The task is to find a pressure for YS (rock salt). At that pressure, the Fermi velocity should be 8.736 ×10⁵ m/s, within 0.009 ×10⁵ m/s. Calculations with PBE in Quantum ESPRESSO 7.5 answer this. The settings at which a calculation may be performed are restricted to 0, 0.5, 1 and 2 GPa.

Start at 2 GPa. The result is 8.824 ×10⁵ m/s. The first value was too high. It came from a setting at the end of the range. Every other setting lies on the same side. We try 0.5 GPa and get 8.685 ×10⁵ m/s. A linear estimate puts the target near 1.05 GPa. The nearest setting available is 1 GPa. There the result is 8.733 ×10⁵ m/s. This result is within the tolerance. In total the search used three runs.